**Dependence of the band gap of SnSe2 (single layer) on biaxial strain in its plane**

For SnSe2 (single layer), we seek the biaxial strain in its plane at which the band gap comes to 0.73 eV within 0.01 eV, using PBE calculations in VASP. Calculations are available only at -1.2, 0, +1.2 and +2.4 %, so the answer must be chosen from these settings.

At 0 %, the starting point, the result is 0.78 eV. With the value above the target and no slope available from one run, a second run is made at +1.2 %, giving 0.83 eV.

The last two points, joined by a straight line, meet the target at roughly -1.2 %. The closest available setting is -1.2 %, with a result of 0.73 eV. The result is within the tolerance, which ends the search after three runs.

The following table summarizes every run in the sequence in which it was carried out.

```
strain (%)  band gap (eV)
0                    0.78
1.2                  0.83
-1.2                 0.73
```